**A search over thickness of a film with (100) faces for a target mean nearest-neighbour distance of LiCoPO4 (I-4)**

Using PET-OMat-S in UPET 0.3.1, we look for the thickness of a film with (100) faces at which the mean nearest-neighbour distance of LiCoPO4 (I-4) comes to 1.6536 Å, with a tolerance of 0.0005 Å. The calculations are possible at 4.8, 7.1, 9.5 and 11.9 Å and at no other setting.

The first run, at 11.9 Å, gives 1.6632 Å.

I start at one end of the range, and the result is too high. This leaves settings on one side only. With 9.5 Å, the value becomes 1.6577 Å.

The last change helps but falls short, so the next run goes further, to 4.8 Å. It yields 1.6534 Å.

This meets the target of 1.6536 Å within the tolerance, and the search finishes after three runs.

To keep track of the steps, the table below sets out every run in the order in which it happens.

```
thickness (Å)  mean nearest-neighbour distance (Å)
11.9                                        1.6632
9.5                                         1.6577
4.8                                         1.6534
```